Goal: the pressure at which ScGaSi2O7 (C2) has a lattice parameter a of 6.2257 Å, within 0.0050 Å. Calculations with PBEsol in VASP. Choice of setting is restricted to 0, 5, 10 and 15 GPa.

First run at 0 GPa: 6.3302 Å.

Because pressure usually shortens the lattice parameters and the current value is too high, 5 GPa is tried next. It gives 6.2866 Å.

By a linear estimate the target lies at about 12.0 GPa. Next run at 10 GPa, the nearest setting: 6.2519 Å.

A straight line through the last two runs reaches the target near 13.8 GPa. The nearest available setting is 15 GPa, which gives 6.2233 Å.

That meets the target of 6.2257 Å within tolerance after four runs. Search complete.